Finding the pressure that sets the band gap of BaSrZr2O6 (Fm-3m)

Here the pressure is varied until the band gap of BaSrZr2O6 (Fm-3m) lies within 0.009 eV of 5.216 eV. Every run uses HSE06@PBE and the program GPAW. The crystal structures had been relaxed beforehand with PBEsol. It should be borne in mind that the computations are limited to 0, 4, 8 and 16 GPa.

A first calculation at 16 GPa yields 5.317 eV. The opening run, at an extreme setting, gave too high a value. That leaves settings on a single side. Next is 8 GPa, with a result of 5.242 eV. A linear estimate from the last two runs puts the target at roughly 5.2 GPa. The nearest setting we can use is 4 GPa, and there the result is 5.196 eV. The search therefore ends without a setting that satisfies the tolerance. Settings 4 GPa and 8 GPa are neighbours and their results bracket 5.216 eV, yet both miss it by too much. The best we can offer is 4 GPa, with 5.196 eV, and a linear estimate puts the target at about 5.7 GPa.